The task in this entry is to find, among 10 crystals of three elements, one whose maximum zone-centre phonon frequency without LO shift is 546 cm⁻¹ within 20 cm⁻¹. Each candidate is calculated separately with LDA in VASP. From earlier calculations, the candidates have the mean nearest-neighbour distances shown here.

```
candidate,mean nearest-neighbour distance (Å)
IrSbS (Pmn2_1),2.44
Na2Ca3Te4 (P-43m),3.01
In3As2P (I-4m2),2.58
ZnHgSe2 (P3m1),2.48
NaLi3S2 (Fd-3m),2.39
NaPF4 (R-3m),2.05
SnSiO4 (Pc),1.73
TaNbN2 (Imm2),2.20
LiMgBi (half-Heusler),2.89
Sb4Te5Se (C2/m),2.99
```

The choice is guided by a trend seen earlier for crystals of three elements. Where the mean nearest-neighbour distance is larger, the maximum zone-centre phonon frequency without LO shift is mostly lower.

SnSiO4 comes first and gives 1073 cm⁻¹. To bring the value down I take In3As2P, whose mean nearest-neighbour distance of 2.58 Å is larger. It yields 305 cm⁻¹. A linear estimate from the last two results places the target near a mean nearest-neighbour distance of 2.31 Å. The closest remaining candidate is NaLi3S2 (2.39 Å). It gives 543 cm⁻¹. This is the crystal I was looking for.